Which of 11 films that contain tantalum has a surface energy of 1.58 J/m², within 0.09 J/m²? We answer this one candidate at a time. Each calculation uses LDA in Quantum ESPRESSO.

Each candidate's mean nearest-neighbour distance was calculated before. The values are listed here.

\begin{tabular}{lrrr}
\hline
candidate & crystal structure & film & mean nearest-neighbour distance (Å) \\
\hline
TaRuO4(100) & Cmmm & 12.8 Å & 1.936 \\
TaW3(110) & Fm-3m & 9.0 Å & 2.670 \\
Ta2O5(010) & Cmmm & 12.9 Å & 1.918 \\
TiTaWMo(010) & Cmm2 & 6.8 Å & 2.668 \\
LiTaO3(11-20) & R3c & 10.2 Å & 1.884 \\
Ta2VC3(001) & Immm & 13.7 Å & 2.112 \\
Ta2Nb2BC(10-10) & P-3m1 & 10.8 Å & 2.167 \\
HfTaN2(11-20) & P-6m2 & 4.5 Å & 2.027 \\
TaNbC2(11-20) & R-3m & 6.2 Å & 2.102 \\
Ta5VC6(100) & C2/m & 13.2 Å & 2.119 \\
TaMoN2(10-10) & P-3m1 & 9.9 Å & 2.117 \\
\hline
\end{tabular}

Among films that contain tantalum, a larger mean nearest-neighbour distance mostly goes with a higher surface energy. Earlier results show this. We use it to pick the next candidate.

The first candidate is TiTaWMo(010). Its surface energy comes out as 2.89 J/m². The value is too high. We choose Ta5VC6(100), whose mean nearest-neighbour distance is smaller, at 2.119 Å. It returns 1.72 J/m². The last two results define a straight line. It reaches the target at a mean nearest-neighbour distance of roughly 2.053 Å. The nearest candidate left is HfTaN2(11-20), at 2.027 Å, which gives 2.95 J/m². HfTaN2(11-20) breaks the rule of thumb. Its result moved away from the target. The mean nearest-neighbour distance does not settle the matter alone. We keep searching. Since the result is above the target, the next candidate has a smaller mean nearest-neighbour distance. The choice is LiTaO3(11-20) (1.884 Å), which gives 1.59 J/m². The result meets 1.58 J/m². So this crystal is the answer.